**Searching lanthanum-doped crystals for a chosen change in volume per atom**

The search covers 9 lanthanum-doped crystals, looking for one with a change in volume per atom of −2.16 %, within 0.30 %. Each candidate is calculated separately with r2SCAN+rVV10 in the unnamed code. Earlier calculations give the distance to the site's neighbours of each candidate, as listed below.

```
candidate   crystal structure                      defect  mean distance to neighbours (Å)
SrTaNO2                  C2/m  La-doped, cell of 40 atoms                           2.8107
Ba3NaRu2O9           P6_3/mmc  La-doped, cell of 30 atoms                           2.8688
MoTe2                P6_3/mmc  La-doped, cell of 24 atoms                           3.0129
SrC2                   I4/mmm  La-doped, cell of 24 atoms                           2.8414
CaHf2PbO6                Imm2  La-doped, cell of 40 atoms                           2.4782
TiO2                 I4_1/amd  La-doped, cell of 30 atoms                           2.3083
WS2                  P6_3/mmc  La-doped, cell of 24 atoms                           2.6759
Sc2O3                    C2/m  La-doped, cell of 30 atoms                           2.3762
Ba3P4                    Fdd2  La-doped, cell of 28 atoms                           3.1513
```

Earlier results for lanthanum-doped crystals show that those with a larger distance to the site's neighbours mostly have a smaller change in volume per atom. This guides the choice of the next candidate. The search starts with La-doped WS2, whose change in volume per atom turns out to be 6.48 %. That is too high, so the next candidate should have a larger distance to the site's neighbours: La-doped Ba3P4, at 3.1513 Å. It gives −2.04 %. The value lies within the tolerance, which makes this crystal the answer to the search.